To find the biaxial strain in the (0001) plane at which NiAu (R-3m) attains a density of 15.00 g/cm³, within 0.02 g/cm³, we performed a series of EAM calculations with LAMMPS 22 Jul 2025. Since runs are possible only at -3, -2, -1 and 0 %, the answer is restricted to these values.

We began at −2 %, where the calculation yields 15.16 g/cm³.
It is known that stretching a crystal usually lowers its density. As the current result was too high, this pointed to −1 % as the next setting, and the run there gave 15.01 g/cm³.
This value lies within the tolerance, so the search was complete after two runs.